Which pressure gives CSO (R3m) a lattice parameter c of 5.7344 Å, to within 0.0100 Å? Runs with HSE06+D3 in VASP settle the question. You can run the calculation only at 0, 1, 2 and 3 GPa.

You start at 0 GPa and obtain 5.8835 Å. So far the result is too high. We know that pressure usually shortens the lattice parameters. This tells us which side to search, and the next run uses 2 GPa, which gives 5.6606 Å.

From a linear estimate, the target lies at about 1.3 GPa. You run the nearest setting, 1 GPa, which gives 5.7390 Å. The value is within the tolerance, and the search ends after three runs.